Problem: at which share of S replaced by Te does the lattice parameter c of ZrHf3Se3S5 (Cm) reach 6.70 Å, within 0.02 Å? I answer this with r2SCAN+D3(BJ) calculations in the unnamed code. Only the following settings can be computed: 0, 20, 60, 80 and 100 %.

My first calculation is at 60 %, and the result is 6.57 Å. The result falls short of the target. I do not yet know the direction, so I try 80 % next, giving 6.65 Å. From the last two points, a straight line gives roughly 92 %. The closest setting I can use is 100 %, and it gives 6.73 Å. The target of 6.70 Å lies between the results for 80 % and 100 %, which are neighbouring settings, but neither result is within the tolerance. The closest is 100 %, with 6.73 Å. A straight line between the two results reaches the target at about 92 %.